We want to find the pressure at which AlNi (CsCl type) has a lattice parameter a of 2.846 Å, give or take 0.002 Å. To find it, we run PBEsol in the unnamed code. Runs exist for 0, 1.5, 3 and 6 GPa. Those are the only settings we can pick from.

We start at 0 GPa and get 2.862 Å. The value so far is too high. We know that pressure usually shortens the lattice parameters, so the next setting should lie on the side that corrects this. That points to 3 GPa, which gives 2.846 Å. This result is within the tolerance, which ends the search.